Worked example: the biaxial strain in the (001) plane at which Sr2ZrHfO6 (P4/mcc) reaches a given minimum direct gap

The task is to find the biaxial strain in the (001) plane at which Sr2ZrHfO6 (P4/mcc) has a minimum direct gap of 3.737 eV, within 0.006 eV. Each trial is a PBE calculation in SIESTA. It should be borne in mind that the computations are limited to -0.75, 0, +0.75 and +1.5 %.

We begin at 0 % and obtain 3.826 eV. This is too high, and a single run cannot tell us which way to go, so a second run is made at +1.5 %. It gives 3.737 eV. The value is now close enough to 3.737 eV, and no further runs are needed.